For SiCN2 (Pmn2_1), the biaxial strain in the (001) plane is sought at which the band gap equals 3.43 eV within a tolerance of 0.01 eV. The calculations are done with DD-r2SCANH in VASP. Prior to the calculations, each crystal structure had been relaxed with r2SCAN. Only the settings 0, +1, +2 and +3 % are available for the runs.

At 0 %, the first calculation yields 3.36 eV.

The first run, at the extreme setting, gave a value that was too low, which leaves only one direction open. The run at +1 % comes next and yields 3.38 eV.

Drawing a straight line through the last two points puts the target near +3.5 %. The next run is therefore made at +3 %, the nearest available setting, and gives 3.48 eV.

A linear estimate from the last two results places the target at about +2.0 %. The closest setting available, +2 %, gives 3.42 eV.

This result is acceptable within the tolerance, which ends the search.

The following table records each of the runs described above, in the order in which they were made.

```
strain (%)  band gap (eV)
0                    3.36
1                    3.38
3                    3.48
2                    3.42
```